The aim was a volume per atom of 11.66 Å³ for Cr (bcc), with a tolerance of 0.20 Å³, reached by varying the share of Cr replaced by Mo. All runs were done in MACE at the MACE-MPA-0 level. Runs were available for 0, 25, 50, 75 and 100 %, and only for these.

Starting at 25 %, the calculation returned 12.96 Å³. The value was above the target. With one run only the direction was unknown, so 0 % was tried next, giving 11.76 Å³. This lay close enough to 11.66 Å³, and the search was ended after two runs.